Calculations with G0W0@PBE in ABINIT are used to identify which of 12 crystals of space group P3m1 reaches a band gap of 1.86 eV, within 0.10 eV, by taking the candidates one at a time. The structures used here were not relaxed with the same method but had been relaxed beforehand with PBE. The mean atomic mass is already known for every candidate, and the table below lists it.

```
candidate  mean atomic mass (u)
YAlO3                        33
AlBPN                        21
Zn3Te2Se                     88
Cd2HgSeS2                    95
Al2InSb3                     89
ScGaN2                       36
Al2SbP                       52
LiYSO                        36
Zn3Se2S                      64
InAlSb2                      96
ScBN2                        21
ScAlN2                       25
```

The choice of candidates is guided by what earlier results show for crystals of space group P3m1, namely that those with a higher mean atomic mass mostly have a smaller band gap.

For the first candidate, YAlO3, the band gap is found to be 4.11 eV. That result is too high, so a crystal with a higher mean atomic mass comes next: Zn3Te2Se, whose mean atomic mass is 88 u. It gives 1.05 eV. A straight line through the last two results puts the target at a mean atomic mass of about 73 u. Of the candidates left, Zn3Se2S comes nearest, at 64 u, and it gives 1.92 eV. This crystal is therefore the one the search was looking for.